Controlling the density of MoN (P6_3mc) through the biaxial strain in the (0001) plane

The question addressed here was at which biaxial strain in the (0001) plane the density of MoN (P6_3mc) would equal 9.17 g/cm³ to within 0.01 g/cm³. It was answered with LDA calculations in the unnamed code. The grid of settings comprised 0, +0.75, +1.5 and +2.25 % only.

A first calculation was made at +1.5 % and gave 9.26 g/cm³. Because stretching a crystal usually lowers its density, and the result up to that point was too high, +2.25 % was chosen next. It gave 9.17 g/cm³. This lay close enough to the target of 9.17 g/cm³, and the search stopped after two runs.